The aim is to find the share of Ga replaced by In at which the formation energy of GaSe (single layer) reaches -0.4619 eV/atom, within 0.0040 eV/atom. Calculations with PET-OMAD-S in UPET answer this. The set of possible settings was limited to 0, 33.3, 66.7, 83.3 and 100 %.

At 0 %, the calculation yields -0.5411 eV/atom. Since the first setting lies at one end of the range, a result that is too low leaves only one side open. The search moves to 33.3 %. This run gives -0.5019 eV/atom. By a linear estimate, the target lies at roughly 67 %. The run is made at 66.7 %, the nearest available setting. It returns -0.4783 eV/atom. A straight line through the last two runs reaches the target at about 90 %. The nearest available setting is 83.3 %. It gives -0.4634 eV/atom. This is close enough to the target value of -0.4619 eV/atom. The search therefore ends.